**Screening crystals of the WC type by degree of spin polarisation near the Fermi level**

A degree of spin polarisation near the Fermi level of 29 %, to within 2 %, is wanted from among 8 crystals of the WC type. The degree of spin polarisation near the Fermi level is worked out in CP2K with PBE, one crystal at a time. Values of volume per atom for the candidates come from earlier calculations and are given below.

```
candidate  volume per atom (Å³)
CuRh                      13.47
AlCo                      12.30
TaCo                      14.57
AuIr                      16.10
CoMo                      13.38
CoPd                      13.53
CoRh                      12.91
FeCo                      11.45
```

In earlier results for crystals of the WC type, the degree of spin polarisation near the Fermi level was mostly lower where the volume per atom was larger. This rule, limited to crystals of the WC type, informs the selection.

For CuRh, the first candidate, the degree of spin polarisation near the Fermi level is 21 %.

That is too low, so next comes a crystal with a smaller volume per atom: CoRh, at 12.91 Å³. It gives 30 %.

This is the crystal that was looked for, so the search ends here.